Which of 8 crystals that contain gold has a band gap of 0.64 eV, within 0.04 eV? We calculated the band gap with PBEsol+SOC in GPAW 26.7.0, one candidate at a time. Prior to these calculations, the geometries were relaxed with r2SCAN.

The known values of the mean atomic mass for the candidates are given in the following table.

| candidate | structure | mean atomic mass (u) |
|---|---|---|
| LiAuH2S2 | Pm | 45.0 |
| K3AuO | Pm-3m | 66.1 |
| Ag3Au | P6_3/mmc | 130.1 |
| BaAu5 | P6/mmm | 187.0 |
| AlAuS2 | I-42d | 72.0 |
| NaAuH2S2 | Pm | 47.7 |
| GaAuO2 | P6_3/mmc | 74.7 |
| RbAuH2S2 | Pm | 58.1 |

The choice of candidates was guided by earlier results for crystals that contain gold, in which a higher mean atomic mass mostly goes with a smaller band gap. The first candidate, K3AuO, gives a band gap of 0.45 eV. As the result falls short of the target, we turned to a crystal with a lower mean atomic mass, namely LiAuH2S2 (45.0 u), which yields 0.64 eV. This crystal thus satisfies the target of 0.64 eV within the tolerance and is the one sought.